The goal is a density of 7.99 g/cm³, within 0.02 g/cm³, for ZrPt2Se6 (P-3m1), and the setting we vary is the biaxial strain in the (0001) plane. All runs use rev-vdW-DF2 in VASP. Only the settings -2.4, -1.2, 0, +1.2 and +2.4 % are available for runs, so the search is limited to these.

At 0 %, the first calculation yields 7.91 g/cm³. Our current value is too low. Physics points the way here: stretching a crystal usually lowers its density. Following that, we moved to -2.4 % and obtained 8.08 g/cm³. From a straight line through the previous two points, the target should lie at roughly -1.1 %. Running at the nearest setting, -1.2 %, gives 8.00 g/cm³. That does it: -1.2 % gives 8.00 g/cm³, within the tolerance of the target, after three runs altogether.